At which pressure does the Fermi velocity of ZrH (P4_2/mmc) come to 3.619 ×10⁵ m/s, within 0.020 ×10⁵ m/s? We find out with PBE in VASP 6.6.1. The runs exist for 0, 3, 6 and 12 GPa, and for no other settings.

We begin with 0 GPa. This gives 3.533 ×10⁵ m/s.

With the first run placed at the extreme end of the range and its result too low, the search could only move in one direction. 6 GPa was therefore tried next, giving 3.718 ×10⁵ m/s.

The linear estimate from the last two runs is about 2.8 GPa. The nearest setting we can use is 3 GPa. The result is 3.621 ×10⁵ m/s.

This is close enough. We end the search here.